Screening crystals that contain selenium for a target minimum direct gap

The question was which of 8 crystals that contain selenium had a minimum direct gap of 3.07 eV, within 0.10 eV. The minimum direct gap was calculated for one candidate at a time with revPBE+D3(BJ) in CP2K 2026.2. Earlier calculations had given the volume per atom for each candidate, listed in the table below.

```
candidate   structure  volume per atom (Å³)
SrSeO4          F-43m                18.103
InSe         P6_3/mmc                29.020
Cd5TeSe4        I-4m2                29.600
In2Se3           Imm2                28.319
CaSeO4          F-43m                17.567
Cd2SeS          P-4m2                26.613
BaSeO4          F-43m                19.182
Zn2HgTe2Se      I-4m2                28.106
```

Earlier results for crystals that contain selenium showed that those with a larger volume per atom mostly had a smaller minimum direct gap, and this guided the choice of candidates.

Zn2HgTe2Se was calculated first. Its minimum direct gap was 0.29 eV.

A candidate with a smaller volume per atom was needed because the result was too low. SrSeO4, with 18.103 Å³, gave 3.04 eV.

The crystal therefore met the requirement, and the search stopped here.